Which of 12 crystals that contain gallium has a band gap of 6.5 eV, within 0.1 eV? I calculate the band gap candidate by candidate with PBE0@PBE in GPAW 26.7.0. All structures used here had first been relaxed with PBEsol.

For every candidate I already have the mean atomic mass:

| candidate | structure | mean atomic mass (u) |
|---|---|---|
| YAl2Ga2N5 | R3m | 35 |
| GaTlTeSe | P4_2/mcm | 120 |
| Y4AlGaN6 | R3 | 45 |
| Al2GaInN4 | I-4 | 37 |
| AlGa3O6 | Cm | 33 |
| AlGaInN3 | P3m1 | 42 |
| Ga3InO6 | Pc | 42 |
| LiGaTe2 | P-4m2 | 83 |
| Ga3SbAsP | Cm | 73 |
| AlGa5N6 | P3m1 | 38 |
| Ga3AsP2O12 | C2 | 30 |
| AlGaIn2Se6 | P1 | 80 |

I guide the choice by a trend seen in earlier results for crystals that contain gallium: those with a higher mean atomic mass mostly have a smaller band gap. I begin with Y4AlGaN6 and obtain a band gap of 3.8 eV. Too low. The next candidate has a lower mean atomic mass: Ga3AsP2O12 (30 u). The result is 6.5 eV. With this crystal the target is met, and I end the search after two runs.